# Among crystals that contain ruthenium, a crystal with the right density of states near the Fermi level

The task is to pick out, among 15 crystals that contain ruthenium, one with a density of states near the Fermi level of 0.439 states/eV per atom, within 0.030 states/eV per atom. Each candidate is calculated in turn with LAK in VASP 6.6.1. All values refer to crystal structures that were relaxed beforehand with PBEsol. Each candidate comes with a known mean atomic mass, collected in the table below.

<table>
<tr><th>candidate</th><th>structure</th><th>mean atomic mass (u)</th></tr>
<tr><td>NiRu</td><td>R-3m</td><td>79.88</td></tr>
<tr><td>Co2Ru2Si3Ge</td><td>Pm</td><td>59.61</td></tr>
<tr><td>Ru2MoB4</td><td>Immm</td><td>48.76</td></tr>
<tr><td>CoRuSi4</td><td>P4/mmm</td><td>45.39</td></tr>
<tr><td>CoIrRu2</td><td>P-6m2</td><td>113.32</td></tr>
<tr><td>SrCaRu2O6</td><td>I-42m</td><td>42.58</td></tr>
<tr><td>Co2RuSi6</td><td>Immm</td><td>43.05</td></tr>
<tr><td>CoRuSi4</td><td>R-3m</td><td>45.39</td></tr>
<tr><td>Ta2CuRu</td><td>P4mm</td><td>131.63</td></tr>
<tr><td>NiIrRu</td><td>I4mm</td><td>117.33</td></tr>
<tr><td>Ru2C3</td><td>P6_3/mmc</td><td>47.63</td></tr>
<tr><td>VRuO4</td><td>Cmmm</td><td>36.00</td></tr>
<tr><td>NbRu2N3</td><td>I4/mmm</td><td>56.18</td></tr>
<tr><td>Ti2CuRu</td><td>P4mm</td><td>65.09</td></tr>
<tr><td>Cu3Ru2</td><td>R-3m</td><td>78.56</td></tr>
</table>

Among crystals that contain ruthenium, the mean atomic mass and the density of states near the Fermi level tend to rise together in earlier results, so a higher mean atomic mass points to a higher density of states near the Fermi level. This helps decide where to look. The first candidate is CoIrRu2, and its density of states near the Fermi level comes out at 0.811 states/eV per atom. The value lies above the target. A lower mean atomic mass is needed, and Cu3Ru2, with 78.56 u, gives 0.735 states/eV per atom. That is too high, so the next candidate should have a lower mean atomic mass: Ru2MoB4, with 48.76 u. It gives 0.439 states/eV per atom. This is within the tolerance of the target value, so this crystal is the answer.